# On the biaxial strain in the (001) plane required for a given mean nearest-neighbour distance of Ni2CuAg3Sn2 (Pm)

The aim is to find the biaxial strain in the (001) plane at which the mean nearest-neighbour distance of Ni2CuAg3Sn2 (Pm) equals 2.626 Å, within a tolerance of 0.001 Å. The calculations use PBEsol in VASP 6.6.1. The set of settings at which calculations were possible is limited to -2, -1, 0, +1 and +2 %.

The starting point is +2 %, for which the calculation returns 2.634 Å.
Given that the present result is too high, and given that stretching a crystal usually moves its atoms apart, the appropriate next setting is 0 %. It gives 2.626 Å.
The result is therefore within the tolerance, and the search concludes.